The question here is at which share of In replaced by Ga the lattice parameter c of AlIn3SbP3 (Cm) reaches 13.57 Å, within 0.04 Å. It is answered with AM05 calculations in SIESTA 5.4.2. Calculations for this entry are available only at 0, 16.7, 66.7, 83.3 and 100 %.

At 16.7 %, the starting point, the calculation yields 13.98 Å. The value is too high so far, and with a single data point the direction is not yet known. The second run, at 0 %, comes out at 14.10 Å. A straight line through the last two runs reaches the target at about 74 %. The nearest available setting is 66.7 %, which gives 13.56 Å. The value is close enough to the target of 13.57 Å, which ends the search after three runs.